### Adjusting the pressure to reach a required change in volume per atom of Ag (fcc)

For Ag (fcc), the pressure is sought at which the change in volume per atom comes to -4.499 % (within 0.200 %). Calculations with PBEsol in VASP were used for this. The available settings are limited to 1.5, 3, 4.5 and 6 GPa.

Starting at 1.5 GPa, the result is -1.233 %. A result that is too high at the edge of the range leaves only one direction open. Accordingly, 4.5 GPa was chosen next, giving -3.428 %. A straight line through the last two runs reaches the target at about 6.0 GPa. The nearest available setting is 6 GPa, which gives -4.415 %. That lies within the tolerance, and no further runs were needed.

The runs are summarized in the following table, in chronological order.

| pressure (GPa) | change in volume (%) |
|---|---|
| 1.5 | -1.233 |
| 4.5 | -3.428 |
| 6 | -4.415 |